## Finding the share of Cl replaced by Br that gives LiH2ClO (Cmcm) the wanted electronic permittivity

To find out at which share of Cl replaced by Br the electronic permittivity of LiH2ClO (Cmcm) equals 2.984 within 0.010, a series of PBEsol runs was made in VASP. Runs exist for 0, 25, 50, 75 and 100 % and for no other settings.

A first calculation at 25 % comes out at 2.835.

This is too low. A single run can't tell us which way to move, so the next run is at 0 %, giving 2.762.

Drawing a straight line through the last two results puts the target near 76 %. The nearest setting we can use is 75 %, with a result of 2.985.

That is within the tolerance, so the search stops here.